Here the aim was an electron affinity of 4.570 eV, within 0.070 eV, among 11 films with (110) faces. Each candidate was calculated in turn at the LDA level in CP2K.

Values of the band gap from earlier calculations are available for all candidates and are collected in the table below.

| candidate | crystal structure | film | band gap (eV) |
|---|---|---|---|
| Mn2As2O7(110) | C2/m | 5.2 Å | 1.28 |
| Si(110) | diamond | 5.8 Å, H-capped | 1.46 |
| CdSe(110) | zinc blende | 8.6 Å | 1.33 |
| In2SbAs(110) | I-42d | 11.2 Å | 0.60 |
| YPO4(110) | I4_1/amd | 7.3 Å | 4.63 |
| Cd2SeS(110) | P4/mmm | 5.5 Å | 0.50 |
| MgZnO2(110) | – | 8 Å, Zn at the surface | 1.24 |
| ZnGeAs2(110) | – | 8 Å, As at the surface | 0.38 |
| GaSb(110) | zinc blende | 13.0 Å | 0.41 |
| MgO(110) | zinc blende | 8.0 Å | 2.51 |
| Na2Se(110) | antifluorite | 14.5 Å | 1.87 |

Earlier results for films with (110) faces show that those with a larger band gap mostly have a smaller electron affinity, and this trend guided the choice of candidates.

Starting with Na2Se(110), we obtain an electron affinity of 2.941 eV.

With the value below the target, we turned to ZnGeAs2(110), whose band gap is smaller at 0.38 eV, giving 4.565 eV.

Accordingly, this is the crystal being sought, found after two runs.